Among 10 crystals of two elements, we look for an effective hole mass of 1.22 mₑ, give or take 0.04 mₑ. The candidates are calculated one after another using r2SCAN in VASP. The crystal structures were relaxed beforehand with PBEsol. Earlier work has given us the minimum direct gap for all candidates, shown in the following table.

| candidate | structure | minimum direct gap (eV) |
|---|---|---|
| Si5Sn | Imm2 | 0.766 |
| Al4C3 | R-3m | 2.380 |
| ZnSe | R3m | 1.952 |
| Os2Si3 | Pbcn | 1.004 |
| Si3Ge7 | R3m | 0.874 |
| Ta2S5 | Pmmn | 1.370 |
| Ga2S3 | R-3c | 1.365 |
| Sc2O3 | R3m | 4.090 |
| SiO2 | rutile | 6.307 |
| AlN | wurtzite | 4.848 |

Earlier results give us a hint for crystals of two elements. Those whose minimum direct gap is larger mostly have an effective hole mass that is larger, so we pick candidates with that in mind.

We start with Al4C3, whose effective hole mass comes out as 0.74 mₑ.

The value falls short, so we look for a larger minimum direct gap. Sc2O3 has 4.090 eV and gives 0.99 mₑ.

The last two results, joined by a straight line, call for a minimum direct gap of about 5.663 eV. We take SiO2, the nearest remaining match at 6.307 eV, and get 1.24 mₑ.

With this result within the tolerance, we have found our crystal after three runs in total.